Which of the 11 crystals of four elements has a longitudinal speed of sound of 3.144 km/s, within 0.100 km/s? To answer this, candidates were calculated one after another with PET-OMat-S in UPET 0.3.1. The candidates and their known mean atomic masses are listed in the table below.

```
candidate,structure,mean atomic mass (u)
Mg2CdCoO4,Pm,35
ScAl2In3N6,P31m,44
LiLaVAs2,Pmmm,69
Al4CoPtRu2,P4/mmm,71
V2Mo8Si3Ge3,C2,73
Zn2GeSnAs4,I-4,78
Hf2NiPtSi4,Pm,90
Ta2NbCN2,P3m1,82
Cd5TeSe3S,Pm,96
CoNi4Pt3Si8,Pm,69
AlGa2In3Te6,Cm,106
```

Earlier data for crystals of four elements suggest that the mean atomic mass and the longitudinal speed of sound vary in opposite directions: where the mean atomic mass is higher, the longitudinal speed of sound is mostly lower. The choice of candidates followed this pattern.

1. The search started with Hf2NiPtSi4, yielding 4.716 km/s.
2. Since the value was too high, AlGa2In3Te6 was calculated next, its mean atomic mass of 106 u being higher. The result was 3.135 km/s.

As the value lies within the tolerance, this is the crystal sought, found after two runs.